### Which of the crystals of space group Pm comes closest to a target minimum direct gap

Which of these 15 crystals of space group Pm has a minimum direct gap of 1.49 eV, give or take 0.05 eV? One candidate at a time, r2SCAN+D3(BJ) calculations in GPAW answer that. For each candidate, the mean nearest-neighbour distance is available from earlier calculations:

```
candidate     mean nearest-neighbour distance (Å)
Al8Te3Se3S2                                2.4634
Ga2In6Te3Se5                               2.6284
GaIn3Te4                                   2.7186
Mo2SeS3                                    2.4201
ZrPtSe2S2                                  2.4681
GaIn3TeSe3                                 2.5968
Hf2TeSeS2                                  2.6157
W4Se3S5                                    2.4331
GeSnSe3S                                   2.5394
Ga8Te3Se3S2                                2.4533
Ga4Te3Se                                   2.5153
NbGaSe2S2                                  2.3938
Hf2Se3S                                    2.6023
ZrSeS2                                     2.3913
W3MoSeS7                                   2.4113
```

The choice is guided by a trend seen in earlier results for crystals of space group Pm: a larger mean nearest-neighbour distance mostly goes with a smaller minimum direct gap.

For W3MoSeS7, the first candidate, the calculation gives 1.70 eV.

With the last result too high, Al8Te3Se3S2 follows (mean nearest-neighbour distance 2.4634 Å, which is larger), and it gives 1.29 eV.

A straight line through the last two results puts the target at a mean nearest-neighbour distance of about 2.4380 Å. Of those left, W4Se3S5 comes nearest (2.4331 Å), and it gives 1.51 eV.

Close enough: this is the crystal that was wanted.